Selecting from crystals that contain magnesium by volume per atom

Given 15 crystals that contain magnesium, we look for one whose volume per atom equals 11.2 Å³ within 0.6 Å³, calculating candidates one by one with PET-OMat-S in UPET 0.3.1. The mean atomic mass is already known for each candidate:

| candidate | mean atomic mass (u) |
|---|---|
| LiMg14BiO16 (P4/mmm) | 25.38 |
| Mg2ZnSe2S (Cmc2_1) | 50.67 |
| Mg2NbO3 (Immm) | 31.59 |
| Mg2Ni3P (R-3m) | 42.61 |
| MgCu2 (cubic Laves) | 50.47 |
| MgAg3 (P6_3/mmc) | 86.98 |
| MgGeN2 (P-6m2) | 31.24 |
| BaMgTeSe (R3m) | 92.05 |
| MgGaInSnN4 (Pm) | 47.95 |
| LiMgP (half-Heusler) | 20.74 |
| Mg7CdO8 (P2/m) | 25.66 |
| Mg3Al2Pd3 (Pmm2) | 55.77 |
| MgZn3Se4 (Cm) | 67.04 |
| CaMgC2O6 (R-3) | 18.44 |
| Mg2SnSe2S (I4mm) | 59.55 |

For crystals that contain magnesium, earlier results indicate that the volume per atom is mostly larger where the mean atomic mass is higher. The choice of candidates follows this trend.

Start with LiMgP. The result is 18.0 Å³. The value exceeds the target, so the choice moves to a lower mean atomic mass. CaMgC2O6 (18.44 u) gives 11.1 Å³. Since this agrees with the target 11.2 Å³, the crystal sought has been found.